# Matching a target minimum direct gap within crystals that contain zinc

Looking among 11 crystals that contain zinc for a minimum direct gap of 0.812 eV within 0.100 eV. Minimum direct gap is calculated for one candidate at a time, with vdW-DF2 in SIESTA 5.4.2. Mean atomic mass, already known, for each candidate:

```
candidate    structure  mean atomic mass (u)
Li2ZnCdF6           R3                  30.6
Mg3Zn5O8            Cm                  33.0
ZnO        zinc blende                  40.7
Mg3Zn5O8            C2                  33.0
Zn2P2O7           C2/m                  27.7
Mg3Zn5O8          Amm2                  33.0
Mg2Zn3O5           R3m                  32.5
Mg3Zn5O8            Pm                  33.0
Zn2As2O7          C2/m                  35.7
ZnSiO3            C2/m                  28.3
Ta2Zn2O7          C2/m                  55.0
```

Among crystals that contain zinc, a higher mean atomic mass has mostly gone with a smaller minimum direct gap in earlier results. The choice follows this.

Beginning with Mg3Zn5O8 (C2), the result is 1.775 eV. This is too high, so a crystal with a higher mean atomic mass is taken next: Zn2As2O7, whose mean atomic mass is 35.7 u. It gives 1.462 eV. Linear estimate from the last two results: mean atomic mass about 41.3 u. Closest remaining is ZnO, at 40.7 u, giving 0.858 eV. It is within tolerance, so this is the crystal sought.